For TaN (P-62m), the question is which pressure brings the basal-plane product of resistivity and mean free path to 33.14 ×10⁻¹⁶ Ω m², within 0.01 ×10⁻¹⁶ Ω m². This is answered by calculations with PBEsol in the unnamed code. Runs are limited to 0, 3, 6 and 9 GPa, and no intermediate settings are available.

The initial calculation at 0 GPa yields 33.27 ×10⁻¹⁶ Ω m².

At the extreme setting used first, the value was too high. Settings on one side are therefore the only ones left, and 6 GPa was tried next. It gave 33.14 ×10⁻¹⁶ Ω m². This agrees with the target of 33.14 ×10⁻¹⁶ Ω m² within the tolerance, and the search ends after two runs.